Data on PbZrO3 (P4mm): mean nearest-neighbour distance versus biaxial strain in the (001) plane

At which biaxial strain in the (001) plane does the mean nearest-neighbour distance of PbZrO3 (P4mm) come to 2.1335 Å, within 0.0010 Å? The question was answered with PBEsol calculations carried out in VASP 6.6.1. Runs are available at -0.75, 0, +0.75 and +1.5 % and at no other settings, which means the setting in question can only be one of these.

The first run, at +0.75 %, gives 2.1409 Å. It is known that stretching a crystal usually moves its atoms apart. With the current value too high, this pointed the search toward 0 %, and the run there gave 2.1340 Å. Since the value is within the tolerance, the search ends at this run, having used two runs in total.